Calculations with PET-MAD-S 1.6 in UPET determine which strain along [0001] under uniaxial stress brings the uniaxial stress of MgBe2N2 (P-3m1) to 1.7 GPa, within 0.4 GPa. Only the settings -1, -0.5, +0.5 and +1 % are accessible to the calculations.

A first calculation at +1 % gives 3.9 GPa.

With the result too high, the search turns to the side indicated by physics: more stretching needs more tensile stress. Accordingly, +0.5 % is run next and returns 2.0 GPa. With this result inside the tolerance of the target, the search is complete.